This protocol describes a search through 11 crystals of four elements for a maximum zone-centre phonon frequency without LO shift of 1041.8 cm⁻¹, within 30.0 cm⁻¹. The candidates are calculated one by one with VASP 6.6.1 at the LDA level.

Before the search, the mean atomic mass of each candidate is available. The values are these:

\begin{tabular}{lrr}
\hline
candidate & structure & mean atomic mass (u) \\
\hline
ZrHfSi2O8 & I-4m2 & 37.8 \\
NaTaSO2 & P4/mmm & 53.6 \\
In6Sb2As3P & Pmm2 & 99.0 \\
Ca2ZrPbO6 & P4/mmm & 47.5 \\
SrHf2PbO6 & Amm2 & 74.8 \\
Mg2HgSeS2 & Cm & 65.4 \\
Hf2AgIrSn2 & R3m & 149.1 \\
CdHgAsI & R3m & 128.7 \\
Li5ScTeN2 & P4/mmm & 26.1 \\
ZrHf2Ge3O9 & P4/mmm & 54.0 \\
CaMgSi2O6 & C2/c & 21.7 \\
\hline
\end{tabular}

Previous results for crystals of four elements suggest a rule we can use here: a higher mean atomic mass mostly comes with a lower maximum zone-centre phonon frequency without LO shift. We pick candidates accordingly. The first calculation, for CdHgAsI, gives 210.1 cm⁻¹. We are below the target and go to a lower mean atomic mass: the calculation for CaMgSi2O6, with a mean atomic mass of 21.7 u, yields 1063.0 cm⁻¹. The search is complete: this is the crystal we were after, found after two runs.